**Tuning the Fermi velocity of Ni3Pd (Fm-3m) through the pressure**

At what pressure does the Fermi velocity of Ni3Pd (Fm-3m) come to 2.188 ×10⁵ m/s, within a tolerance of 0.005 ×10⁵ m/s? This is settled by calculations at the PBEsol level in SIESTA. The calculations start from structures that had been relaxed with PBE. Calculations are, however, available only at 0, 2.5, 5 and 7.5 GPa, so the answer must be drawn from these settings alone.

The calculation at 0 GPa returns 2.126 ×10⁵ m/s. 5 GPa is taken next, because the first run, made at the outermost setting, returned a value that was too low and so left only one direction open. The value at 5 GPa is 2.189 ×10⁵ m/s. This agrees with the target of 2.188 ×10⁵ m/s to within the tolerance, and the search ends after two runs.